We want the volume per atom of CaTiO3 (Pnma) to be 11.348 Å³, give or take 0.020 Å³. The setting we change is the biaxial strain in the (001) plane. Each run is an r2SCAN calculation in VASP. Pick from -1, 0, +1 and +2 %. Those are the only settings we can run.

The first run, at 0 %, gives 11.213 Å³.

The last value was too low. Since stretching a crystal usually gives it more volume, the right move is toward +1 %. The result there is 11.351 Å³. The search ends here, after two runs, since this result meets the target within the tolerance.